Which biaxial strain in the (100) plane puts the band gap of NbInPb2O6 (Amm2) at 2.635 eV, within 0.002 eV? Calculations with LDA in PySCF settle it. The crystal structures used here were relaxed with PBE first. Runs are only available at -2, -1, 0, +1 and +2 %.

I started at 0 % and got 2.550 eV. Too low. With one point the direction is unclear, so a second run at +2 % gives 2.409 eV. A straight line through the last two runs reaches the target at about -1.2 %. The nearest available setting is -1 %, which gives 2.635 eV. That meets the target of 2.635 eV within the tolerance, so no further runs are needed.